# A target shear modulus among crystals of space group C2

A shear modulus of 31.6 GPa, within 3.0 GPa, is sought among 11 crystals of space group C2. Candidates are calculated one after another with PET-MAD-S 1.6 in UPET. The following table shows the volume per atom for each candidate, taken from earlier calculations.

```
candidate      volume per atom (Å³)
Ga4N3F3                        10.7
Al2Ga2Bi2SbP                   28.0
In4N3F3                        14.0
TiWBi2O8                       12.8
Cd2Pb2Sb3P                     33.8
Si2Ge3PbN8                     11.5
Ge2Se3S                        27.1
Al3In2As5                      24.9
AlGa2In3Sb4P2                  28.7
HfTiN2                         10.7
Al4N3F3                         9.7
```

Earlier results for crystals of space group C2 suggest a rule. A larger volume per atom mostly comes with a lower shear modulus. Candidates were chosen with this in mind.

1. First, Cd2Pb2Sb3P is tried. It gives a shear modulus of 15.9 GPa.
2. This lies below the target. A smaller volume per atom is needed. AlGa2In3Sb4P2 has 28.7 Å³ and gives 27.6 GPa.
3. The last two results define a straight line. It reaches the target near a volume per atom of 27.0 Å³. Ge2Se3S, with 27.1 Å³, is closest. It yields 14.5 GPa.
4. Ge2Se3S does not follow the rule of thumb. Its result lies further from the target. Other factors besides the volume per atom play a part. The search continues. To bring the value up, I chose Al3In2As5, whose volume per atom is smaller at 24.9 Å³. Its result was 33.6 GPa.

The crystal meets the condition. The search took four runs.